For TaGaNi3Cu3 (Pmmm), the pressure is sought at which the lattice parameter c comes to 7.10 Å, with a tolerance of 0.01 Å. The runs are MACE-MPA-0 calculations performed in MACE. Runs can be performed at 0, 4, 8 and 12 GPa and at no other settings.

The initial run is made at 0 GPa and yields 7.17 Å. The current value is too high. It is known that pressure usually shortens the lattice parameters. The search therefore moves to 4 GPa, which yields 7.11 Å. This value meets the target of 7.10 Å within the tolerance, and no further run is needed.